This entry documents a search among 12 crystals with the cubic perovskite structure for a mean nearest-neighbour distance of 3.31 Å (tolerance 0.02 Å), evaluating candidates individually with PBEsol in the unnamed code.

The mean atomic mass of each candidate is already known and is listed below.

| candidate | mean atomic mass (u) |
|---|---|
| InWO3 | 69.3 |
| RbTaO3 | 62.9 |
| LaAlO3 | 42.8 |
| CaSiO3 | 23.2 |
| KCdF3 | 41.7 |
| KSnI3 | 107.7 |
| VAlO3 | 25.2 |
| CaZrO3 | 35.9 |
| KMnF3 | 30.2 |
| SrRuO3 | 47.3 |
| BaPbO3 | 78.5 |
| BaRuO3 | 57.3 |

In earlier results for crystals with the cubic perovskite structure, the mean nearest-neighbour distance was mostly larger when the mean atomic mass was higher. This tendency is used to select among the candidates. The search starts with RbTaO3, which gives 2.18 Å. Too low, so the search moves to a higher mean atomic mass. KSnI3, with 107.7 u, gives 3.32 Å. With this result the target of 3.31 Å is met within the tolerance, and this crystal is therefore the answer.